Which share of Ga replaced by In gives GaP (zinc blende) the wanted maximum zone-centre vibration frequency

To find the share of Ga replaced by In that gives GaP (zinc blende) a maximum zone-centre vibration frequency of 315.7 cm⁻¹ within 2.0 cm⁻¹, I ran PBEsol calculations in VASP. The available settings for runs are 0, 25, 50, 75 and 100 %, and no others.

Starting at 0 % gives 359.6 cm⁻¹. With the first run at the limit of the range giving a value that was too high, every remaining setting lies on one side of it. Next in line was 25 %, which gave 356.9 cm⁻¹. The last step went the right way but not far enough, so the next run is at 50 %, further on. It gives 340.3 cm⁻¹.

The value moved toward the target but did not reach it. At 75 %, further along, it is 327.1 cm⁻¹. Drawing a straight line through the last two results puts the target near 97 %. I ran the nearest setting, 100 %, and got 317.0 cm⁻¹. That is close enough to 315.7 cm⁻¹, so no further runs are needed.